A screen of crystals with the antifluorite structure for a chosen minimum optical phonon frequency

We search 14 crystals with the antifluorite structure for a minimum optical phonon frequency of 177.52 cm⁻¹, within 6.00 cm⁻¹, and calculate the minimum optical phonon frequency for one candidate at a time with PBEsol in GPAW. Before the search, we collect the known mean atomic mass of every candidate in a table.

```json
[
  {"candidate": "Ti2Ni", "mean atomic mass (u)": 51},
  {"candidate": "Zn2Si", "mean atomic mass (u)": 53},
  {"candidate": "Na2S", "mean atomic mass (u)": 26},
  {"candidate": "Mg2Pb", "mean atomic mass (u)": 85},
  {"candidate": "Al2Ru", "mean atomic mass (u)": 52},
  {"candidate": "Na2Te", "mean atomic mass (u)": 58},
  {"candidate": "Al2Au", "mean atomic mass (u)": 84},
  {"candidate": "Cu2Ru", "mean atomic mass (u)": 76},
  {"candidate": "Zn2C", "mean atomic mass (u)": 48},
  {"candidate": "Al2Pd", "mean atomic mass (u)": 53},
  {"candidate": "Zn2Sn", "mean atomic mass (u)": 83},
  {"candidate": "Zn2Ge", "mean atomic mass (u)": 68},
  {"candidate": "Rb2Te", "mean atomic mass (u)": 100},
  {"candidate": "In2Sn", "mean atomic mass (u)": 116}
]
```

To choose the next candidate, I rely on earlier results for crystals with the antifluorite structure: those with a higher mean atomic mass mostly have a lower minimum optical phonon frequency.

1. Our first calculation treats Al2Au and gives a minimum optical phonon frequency of 230.38 cm⁻¹.
2. Because the result is too high, we move to a higher mean atomic mass and choose In2Sn (116 u). Its result is 92.19 cm⁻¹.
3. A linear estimate from the last two results points to a mean atomic mass of about 96 u. Rb2Te comes closest among those left, with 100 u, and gives 71.94 cm⁻¹.
4. The result for Rb2Te moves away from the target, against the rule of thumb, so the mean atomic mass is not all that counts. We continue the search. To raise the result, we look for a crystal with a lower mean atomic mass. Mg2Pb, at 85 u, gives 174.41 cm⁻¹.

The result falls within the tolerance, so this is the crystal the search is after.